**Screening crystals of space group I4_1/amd by transverse speed of sound**

Our target is a transverse speed of sound of 4.7 km/s, with a tolerance of 0.1 km/s, somewhere among 10 crystals of space group I4_1/amd. We calculate the candidates one by one with PBEsol in Quantum ESPRESSO. For every candidate, the mean atomic mass is known beforehand and given below.

```
candidate  mean atomic mass (u)
ZrTiO4                       34
YScN2                        40
SrSi2                        48
ScSbO4                       38
ScInN2                       47
GeO2                         35
SiO2                         20
ScAsO4                       31
YInN2                        58
SnO2                         50
```

In earlier results for crystals of space group I4_1/amd, the transverse speed of sound has mostly been lower where the mean atomic mass is higher, so the mean atomic mass serves as a guide for picking candidates. Our first calculation, for ZrTiO4, gives a transverse speed of sound of 3.4 km/s. The result is below the target. We move to a crystal with a lower mean atomic mass, SiO2 at 20 u, and obtain 6.4 km/s. From a straight line through the last two points, the target should lie near a mean atomic mass of 28 u. Among the remaining candidates, ScAsO4 (31 u) is closest, and it yields 4.0 km/s. For a target of 4.7 km/s, the results so far and the search rule place the required mean atomic mass between 20 u and 31 u. None of the candidates not yet tried has a mean atomic mass in that window, so the search ends without a match after three runs. The best result was 4.0 km/s, found for ScAsO4.